**Finding the share of Ag replaced by Na at which AgCl (rock salt) attains a chosen lattice parameter a**

I sought the share of Ag replaced by Na at which the lattice parameter a of AgCl (rock salt) reaches 5.46 Å within 0.01 Å, using PBEsol calculations in VASP. Calculations can be carried out only at the following settings: 0, 25, 50 and 100 %.

The initial calculation at 0 % resulted in 5.44 Å. My first run, at an end of the range of settings, fell short of the target. With every remaining setting on one side of it, I continued with 50 % and obtained 5.50 Å. From a linear estimate through the last two points, the target should lie at roughly 17 %. I chose 25 % as the nearest available setting, which gave 5.47 Å. This lies within the tolerance around the target of 5.46 Å, so I ended the search after three runs.

For reference, I give every run in the following table, in the order in which it was performed.

```json
[
  {"share replaced (%)": 0, "a (Å)": 5.44},
  {"share replaced (%)": 50, "a (Å)": 5.50},
  {"share replaced (%)": 25, "a (Å)": 5.47}
]
```